To identify a crystal with an effective hole mass of 0.15 mₑ (tolerance 0.02 mₑ) among 15 crystals of space group I-4m2 that contain sulfur, PBE calculations were run in VASP 6.6.1 for one candidate at a time. The minimum direct gap of each candidate, known from earlier calculations, is listed below.

| candidate | minimum direct gap (eV) |
|---|---|
| MgZn2SeS2 | 1.9 |
| Zn5Se3S2 | 1.4 |
| Cd4HgS5 | 0.7 |
| MgZn4S5 | 2.2 |
| Zn4HgS5 | 1.2 |
| Be5TeS4 | 1.9 |
| Mg5TeS4 | 1.9 |
| Cd5Te2SeS2 | 0.4 |
| Mg5Te2SeS2 | 1.9 |
| Zn4CdS5 | 1.7 |
| ZnPb2Se2S | 1.0 |
| Sc2GeS4 | 1.0 |
| ZnCd2Se2S | 0.8 |
| Y2GeS4 | 1.4 |
| Zn5TeS4 | 1.1 |

Candidates were selected using the trend found earlier for crystals of space group I-4m2 that contain sulfur: a larger minimum direct gap mostly came with a larger effective hole mass.

For MgZn2SeS2, the first crystal calculated, the result was 0.41 mₑ.

Since the value exceeded the target, the next candidate had a smaller minimum direct gap. This was Zn5TeS4 (1.1 eV), which gave 0.48 mₑ.

For Zn5TeS4, the value moved away from the target in spite of the rule of thumb. Other factors besides the minimum direct gap evidently played a role, and further candidates were calculated. As the last result was too high, the search moved to a smaller minimum direct gap and took Cd4HgS5 (0.7 eV), giving 0.23 mₑ.

A linear estimate from the two most recent results put the target near a minimum direct gap of 0.6 eV. The closest remaining candidate was Cd5Te2SeS2, with 0.4 eV, which yielded 0.16 mₑ.

This crystal was therefore the one sought, and the search ended.